**Finding the thickness of a film with (010) faces at which GaIn3Sb4 (Cm) reaches a target ionisation energy**

At which thickness of a film with (010) faces does the ionisation energy of GaIn3Sb4 (Cm) come to 4.61 eV, within 0.01 eV? Calculations with PBE, run in Quantum ESPRESSO 7.5, are used to settle this. Calculations are limited to a fixed set of settings, namely 4.6, 6.9, 9.3 and 11.6 Å.

Starting at 11.6 Å, the workflow obtains 4.53 eV.

With the starting setting at the edge of what is available and its result below the target, the search can only proceed in one direction. It moves to 9.3 Å, where the calculation returns 4.57 eV.

Since the last change helped but fell short, the setting is pushed further to 6.9 Å. The result there is 4.61 eV.

This meets the target within the allowed tolerance, and the search ends with three runs in total.